The task is to find which of 13 films with (001) faces that contain sulfur has a work function of 2.5 eV, within 0.1 eV. We calculate the work function for one candidate at a time with PBEsol in the unnamed plane-wave code. Here are the mean nearest-neighbour distances of the candidates, all from earlier calculations.

| candidate | crystal structure | film | mean nearest-neighbour distance (Å) |
|---|---|---|---|
| TiCr2S4(001) | C2/m | 15.8 Å | 2.326 |
| Cu4BiAs3S4(001) | – | 11 Å, Bi at the surface | 2.244 |
| Ni5P8S2(001) | – | 14 Å, S at the surface | 2.193 |
| Co3Se3S(001) | – | 11 Å, S at the surface | 2.211 |
| Cu4AgAs3S4(001) | – | 11 Å, Ag at the surface | 2.240 |
| CoS2(001) | Pa-3 | 8.1 Å | 2.176 |
| MgNb2S4(001) | Pnnm | 6.7 Å | 2.406 |
| CuAsS(001) | – | 11 Å, As at the surface | 2.214 |
| LuZrS2(001) | – | 11 Å, Zr at the surface | 2.599 |
| LiCu4As3S4(001) | – | 11 Å, Li at the surface | 2.231 |
| Pd4S(001) | P-42_1c | 8.3 Å | 2.282 |
| LuS(001) | rock salt | 13.3 Å | 2.602 |
| Bi2SO2(001) | Pnnm | 5.7 Å | 2.276 |

Among films with (001) faces that contain sulfur, a larger mean nearest-neighbour distance mostly goes with a smaller work function, according to earlier results. That helps us decide which candidate to try.

Our first candidate, Pd4S(001), gives a work function of 4.8 eV. The value is above the target, so we go to a larger mean nearest-neighbour distance. LuS(001), with 2.602 Å, gives 2.5 eV. This crystal meets the target of 2.5 eV within the tolerance, so we stop after two runs.